Among 11 crystals of space group Cmcm that contain arsenic, we look for one whose net spin moment per atom outside the frozen 4f shells comes to 0.513 μB, with a tolerance of 0.020 μB. We compute the net spin moment per atom outside the frozen 4f shells candidate by candidate, using PBE in VASP. Earlier calculations supply the volume per atom for all candidates, and I list them here.

```
candidate    volume per atom (Å³)
NdFe2BAs                     14.8
Nd2MnAs2                     23.8
DyCr2BAs                     14.9
NdCr2BAs                     15.6
Dy3Cr2Si2As                  19.4
HoMn2Co3As3                  14.9
HoMn2AsC                     13.9
ErMn2As2                     20.4
Dy2FeSbAs                    22.5
Sm4CoPd4As5                  20.0
HoCr2Fe4As6                  14.8
```

Earlier results for crystals of space group Cmcm that contain arsenic show that those with a larger volume per atom mostly have a smaller net spin moment per atom outside the frozen 4f shells. I use this to guide the choice.

The first candidate is Nd2MnAs2, and its net spin moment per atom outside the frozen 4f shells is 0.000 μB. Because the result is too low, we move to a smaller volume per atom and choose Dy3Cr2Si2As (19.4 Å³). Its result is 0.502 μB. That is close enough to 0.513 μB, and the search ends with this crystal.